## Matching a wanted longitudinal speed of sound within crystals of two elements: a computational search

Among 15 crystals of two elements, we look for a longitudinal speed of sound of 11.1 km/s, allowing 0.2 km/s. Candidates are calculated one after another with PBEsol in SIESTA.

The mean atomic mass is already known for each candidate and is listed below.

```
candidate,mean atomic mass (u)
Cu3Ge (Cu3Au type),66
AlP (R-3m),29
Mg2Sn (antifluorite),56
ScIn3 (Cu3Au type),97
AlN (NiAs type),20
InAs (zinc blende),95
LaSn3 (Cu3Au type),124
BaPb2 (CdI2 type),184
NaGe2 (CdI2 type),56
ScAl3 (Cu3Au type),31
NbGe2 (I4/mmm),79
CuS (zinc blende),48
CuAu3 (Cu3Au type),164
YIn3 (Cu3Au type),108
Al2Ni (antifluorite),38
```

Among crystals of two elements, a higher mean atomic mass has mostly gone with a lower longitudinal speed of sound in earlier results. We use this to pick candidates.

We start with ScAl3, which gives 7.8 km/s. The result is below the target. Next is AlN, with a lower mean atomic mass of 20 u, giving 11.0 km/s. With this result the crystal meets the target of 11.1 km/s, and we stop after two runs.